Choosing the strain along [1-100] under uniaxial stress that gives Co7Pd3 (P3m1) a wanted uniaxial stress

This search concerns Co7Pd3 (P3m1) and its uniaxial stress. The target is −0.985 GPa, with a tolerance of 0.200 GPa. The setting to vary is the strain along [1-100] under uniaxial stress, and the runs use PBE in VASP. Runs can be carried out at -1, -0.5, +0.5 and +1 % and at no other settings.

We begin with a run at −1 %. This gives −2.275 GPa.

At this point the value is too low. The relevant fact is that more stretching needs more tensile stress. This points to +0.5 % as the next setting. The run gives 1.091 GPa.

A linear estimate from the last two runs puts the target near −0.43 %. The closest setting that can be used is −0.5 %. The run there gives −1.121 GPa.

This value is close enough to −0.985 GPa. The search ends after three runs.